We looked for the biaxial strain in the (0001) plane that brings the mean nearest-neighbour distance of SiSn (wurtzite) to 2.6310 Å (tolerance 0.0009 Å), calculating with GFN1-xTB in tblite 0.8.0. The settings open to us are limited to 0, +0.75, +1.5 and +2.25 %.

We started at 0 %, which gives 2.6124 Å. So far the result is too low, and stretching a crystal usually moves its atoms apart. That points to +0.75 %, which gives 2.6226 Å. Drawing a straight line through the last two results suggests about +1.37 %. The nearest setting we can use is +1.5 %, giving 2.6281 Å. The result moved towards the target without reaching it. Going further, to +2.25 %, gives 2.6307 Å. Close enough to 2.6310 Å, so the search is complete.

For reference, the table below gives every run in the order it was made.

```
strain (%)  mean nearest-neighbour distance (Å)
0                                        2.6124
0.75                                     2.6226
1.5                                      2.6281
2.25                                     2.6307
```